The question is which biaxial strain in the (001) plane gives ZnIn2Te4 (I-4) a volume per atom of 31.673 Å³, allowing a deviation of 0.030 Å³. I answer it with SIESTA, at the LDA level. For this question I am restricted to runs at -1, -0.5, 0, +0.5 and +1 %.

The first run, at 0 %, gives 31.400 Å³. I next try +0.5 %, because the current value is too low and stretching a crystal usually gives it more volume. The run gives 31.537 Å³.

From the last two runs, a straight line points to about +1.00 %. At +1 %, the nearest available setting, the result is 31.672 Å³. This is within the tolerance, so I stop here.